## Setting the Fermi velocity of TaCo3 (Cu3Au type) by biaxial strain in the (110) plane

Calculations with PBEsol in GPAW determine at which biaxial strain in the (110) plane the Fermi velocity of TaCo3 (Cu3Au type) reaches 2.64 ×10⁵ m/s, to within 0.01 ×10⁵ m/s. The accessible settings are limited to -1.5, -0.75, 0, +0.75 and +1.5 %.

Starting at 0 %, the value is 2.58 ×10⁵ m/s. One run cannot show the direction for a value below the target. A run at −1.5 % is added and gives 2.64 ×10⁵ m/s. The result lies close enough to 2.64 ×10⁵ m/s, within the tolerance, and the search is complete.